Which of 13 crystals that contain copper has a formation energy of -1.213 eV/atom, within 0.070 eV/atom? To answer this, the formation energy is calculated candidate by candidate at the MACE-MPA-0 level using MACE 0.3.16.

For each candidate, the mean nearest-neighbour distance is already available from earlier calculations and is reported below.

<table>
<tr><th>candidate</th><th>mean nearest-neighbour distance (Å)</th></tr>
<tr><td>NbAl8CuRh2 (Cmmm)</td><td>2.56</td></tr>
<tr><td>NaCu4S3O (P3m1)</td><td>2.19</td></tr>
<tr><td>ZnCuSO (Pmmm)</td><td>2.12</td></tr>
<tr><td>NbAlCoCu (P4mm)</td><td>2.52</td></tr>
<tr><td>AlGaCu2O4 (C2/m)</td><td>1.90</td></tr>
<tr><td>Mg2CuHg3O6 (C2/m)</td><td>2.05</td></tr>
<tr><td>CuMo2 (fluorite)</td><td>2.51</td></tr>
<tr><td>GaIn3Cu4O8 (P2/m)</td><td>1.93</td></tr>
<tr><td>MgCuP (Pnma)</td><td>2.49</td></tr>
<tr><td>La2Al4Cu3Ag3 (Amm2)</td><td>2.72</td></tr>
<tr><td>Cu3SbS4 (I-43m)</td><td>2.49</td></tr>
<tr><td>CoCu3 (Pmmm)</td><td>2.50</td></tr>
<tr><td>Cu3Au5Sn8 (C2/m)</td><td>2.73</td></tr>
</table>

In the case of crystals that contain copper, earlier work shows that a larger mean nearest-neighbour distance is largely associated with a higher formation energy, and the search is steered accordingly.

For the first candidate, MgCuP, the calculated formation energy is -0.428 eV/atom. The result is above the target, so ZnCuSO, with a smaller mean nearest-neighbour distance of 2.12 Å, is calculated next and gives -0.350 eV/atom. The result for ZnCuSO moved away from the target, contrary to the rule of thumb, indicating that the mean nearest-neighbour distance alone does not determine the outcome. The search therefore continues. With the value too high, a smaller mean nearest-neighbour distance is sought, and AlGaCu2O4 (1.90 Å) is selected. It returns -1.823 eV/atom. A linear estimate based on the two latest results gives a mean nearest-neighbour distance of about 1.99 Å. The closest remaining crystal, Mg2CuHg3O6 (2.05 Å), yields -1.227 eV/atom. The target is reproduced within the tolerance, and this crystal is accordingly selected.